The aim was a band gap of 7.350 eV for LaYAl2O6 (R32), within 0.010 eV, by varying the biaxial strain in the (0001) plane. Calculations used PBE0@PBE in GPAW. We took the structures from earlier relaxations with PBEsol. Only -2.4, -1.6, -0.8 and 0 % are available as settings for the runs.

Starting at −1.6 %, we obtain 7.253 eV. Since the result is too low, we tried −2.4 % to see the trend. It gives 7.154 eV. From a straight line through the last two results, the target lies at about −0.82 %. At −0.8 %, the closest setting, the value is 7.345 eV. This is within the tolerance, and the search ends.